Matching a wanted band gap within a set of films that contain nitrogen

Which of 16 films that contain nitrogen has a band gap of 1.37 eV, within 0.08 eV? We calculate the band gap for one candidate at a time, with PBE in VASP. The mean nearest-neighbour distance of every candidate is known from earlier calculations. Here they are.

| candidate | crystal structure | film | mean nearest-neighbour distance (Å) |
|---|---|---|---|
| GaAlN2(010) | Cm | 4.8 Å | 1.853 |
| GdInN2(11-20) | R-3m | 3.5 Å | 2.157 |
| B3AsN2(100) | Imm2 | 7.1 Å | 1.627 |
| SrN2(001) | I4/mmm | 12.6 Å | 1.657 |
| Sc5AlN6(100) | C2/m | 6.7 Å | 2.145 |
| Sc5InN6(100) | C2/m | 20.5 Å | 2.233 |
| AlGaAsN(11-20) | P3m1 | 5.3 Å | 2.034 |
| AlGa2N3(010) | Imm2 | 9.5 Å | 1.897 |
| Al5P4N(100) | Imm2 | 5.6 Å | 2.162 |
| ZnSiN2(11-20) | R-3m | 4.3 Å | 1.937 |
| Hf4CN3(010) | C2/m | 4.8 Å | 2.217 |
| Sc2GaN3(10-10) | P-3m1 | 8.2 Å | 2.035 |
| BN(110) | zinc blende | 12.8 Å | 1.538 |
| Ga3AlN4(11-20) | P3m1 | 4.8 Å | 1.871 |
| HfWN2(11-20) | P-6m2 | 7.4 Å | 2.125 |
| ScAlN2(11-20) | – | 9 Å, Al at the surface | 1.996 |

We choose the next candidate with a rule from earlier results. For films that contain nitrogen, the band gap is mostly smaller when the mean nearest-neighbour distance is larger.

The search begins with GaAlN2(010), which gives 1.52 eV. Too high. We need a larger mean nearest-neighbour distance, so we take Ga3AlN4(11-20) (1.871 Å). It gives 1.33 eV. It is within the tolerance, so the search ends with this crystal.